This entry searches 8 crystals of four elements for an effective hole mass of 0.35 mₑ within 0.01 mₑ, calculating one candidate at a time by MS2 in GPAW 26.7.0.

Earlier calculations give the following values of minimum direct gap for the candidates.

```json
[
  {"candidate": "AlGaAg2Te4", "structure": "I-4", "minimum direct gap (eV)": 1.04},
  {"candidate": "ScAlGaN3", "structure": "I4mm", "minimum direct gap (eV)": 1.21},
  {"candidate": "MgZnSeS", "structure": "P3m1", "minimum direct gap (eV)": 2.22},
  {"candidate": "TiMnIrGe", "structure": "F-43m", "minimum direct gap (eV)": 1.12},
  {"candidate": "ZrMnIrGe", "structure": "F-43m", "minimum direct gap (eV)": 1.01},
  {"candidate": "HfMnIrGe", "structure": "F-43m", "minimum direct gap (eV)": 0.38},
  {"candidate": "YScAl2N4", "structure": "P4mm", "minimum direct gap (eV)": 0.55},
  {"candidate": "SiGe2SnO8", "structure": "P-1", "minimum direct gap (eV)": 2.22}
]
```

In earlier results for crystals of four elements, crystals with a larger minimum direct gap mostly had a larger effective hole mass. I rely on this when picking the next candidate.

I start with AlGaAg2Te4 and obtain 0.23 mₑ. To bring the value up I take ScAlGaN3, whose minimum direct gap of 1.21 eV is larger. It yields 0.36 mₑ. The search is complete after two runs, since this is the crystal sought.